## Searching crystals of space group Pmm2 for a specified band gap

The task is to find which of 8 crystals of space group Pmm2 has a band gap of 2.4 eV, within 0.1 eV. The band gap is calculated for one candidate at a time with PBE+U in Quantum ESPRESSO. Before these calculations, all structures were relaxed with PBE. The table below gives the known mean atomic mass of every candidate.

| candidate | mean atomic mass (u) |
|---|---|
| Be2Cd2TeSe3 | 75.9 |
| Ca2ZrTiO6 | 31.5 |
| BaTi2PbO6 | 53.6 |
| ZnBe2CdTeSe3 | 70.0 |
| CaTi2PbO6 | 43.9 |
| BaSrZr2O6 | 50.3 |
| ZrTiGe2O6 | 38.0 |
| SrTi2PbO6 | 48.7 |

Within crystals of space group Pmm2, earlier results associate a higher mean atomic mass mostly with a smaller band gap, which guides the choice.

Starting with Be2Cd2TeSe3, the calculated band gap is 0.8 eV.

The result is too low. The next candidate therefore has a lower mean atomic mass: BaSrZr2O6, at 50.3 u, which gives 3.2 eV.

The last two results, taken on a straight line, reach the target at a mean atomic mass of approximately 58.8 u. The candidate closest to this value is BaTi2PbO6 (53.6 u), for which the result is 2.4 eV.

The calculation for BaTi2PbO6 yields 2.4 eV and thereby meets the target, after three runs.